Finding the right band gap among crystals with the chalcopyrite structure

We looked among 12 crystals with the chalcopyrite structure for one whose band gap came to 1.14 eV, within 0.05 eV, calculating one candidate after another with PBEsol in the unnamed plane-wave code. Below are the candidates together with their shortest interatomic distance, as found in earlier calculations.

```
candidate  shortest distance (Å)
AlBN2                      1.605
CdGeAs2                    2.447
ZnSnAs2                    2.449
ZnGeAs2                    2.436
AgGaS2                     2.289
InAgSe2                    2.606
CdSiP2                     2.255
ZnSnP2                     2.360
ZnGeP2                     2.334
GaCuSe2                    2.381
AgInTe2                    2.746
GaAgSe2                    2.426
```

For crystals with the chalcopyrite structure, earlier results suggested that a larger shortest interatomic distance usually meant a smaller band gap, so the search followed that lead. The calculation for ZnGeAs2, the first candidate, gave 0.16 eV. The value was too low, pointing to a smaller shortest interatomic distance. The next candidate, AgGaS2 with 2.289 Å, gave 0.93 eV. A linear estimate from the last two results pointed to a shortest interatomic distance of roughly 2.249 Å. The closest candidate left was CdSiP2 (2.255 Å), which gave 1.24 eV. The search ended without a match. Judging by the results so far and the rule that had guided the search, the crystal we wanted should have had a shortest interatomic distance between 2.255 Å and 2.289 Å, yet none of the untried candidates fell in that range. The closest result, after three runs, was that of CdSiP2, at 1.24 eV.